### Locating a crystal with a set ionisation energy among films that contain tellurium

Of 11 films that contain tellurium, which reaches an ionisation energy of 6.02 eV, within 0.06 eV? Calculations with HSE06@PBE in GPAW 26.7.0 answer this, one candidate at a time. Before these calculations, each structure was relaxed with PBEsol. Earlier calculations provide the band gap listed below for each candidate.

```
candidate          crystal structure                    film  band gap (eV)
Hf3Sn3Te2S10(110)                  –  8 Å, Te at the surface           1.06
GeSnTeSe(11-20)                  R3m                   4.2 Å           1.23
ZnCd2Te3(110)                 Cmc2_1                   4.4 Å           3.17
PbTe(001)                  rock salt                   6.4 Å           1.50
LiAgTe(110)             half-Heusler                   9.2 Å           2.01
HgTe(10-10)                   P3_121                   6.5 Å           1.05
Ge2SnTe2Se(11-20)               P3m1                   6.3 Å           0.63
AlInTeC(11-20)                   R3m                   3.9 Å           2.15
ZnGa2TeS3(101)                     –  9 Å, Te at the surface           2.41
Cd2TeSe(11-20)                  P3m1                   4.4 Å           2.93
Pb5Te2Se3(100)                  C2/m                  12.7 Å           1.36
```

For films that contain tellurium, earlier results link a larger band gap to a higher ionisation energy in most cases. The choice follows this rule.

Starting with ZnCd2Te3(110) gives an ionisation energy of 6.12 eV. This is too high, so the next candidate has a smaller band gap: Cd2TeSe(11-20), with 2.93 eV. It gives 6.19 eV. Against the rule of thumb, Cd2TeSe(11-20) moved the result away from the target. The band gap does not decide alone. Since the result is too high, ZnGa2TeS3(101) is chosen next for its smaller band gap of 2.41 eV, and it gives 5.98 eV. This meets the target within the tolerance, so the search ends here with this crystal.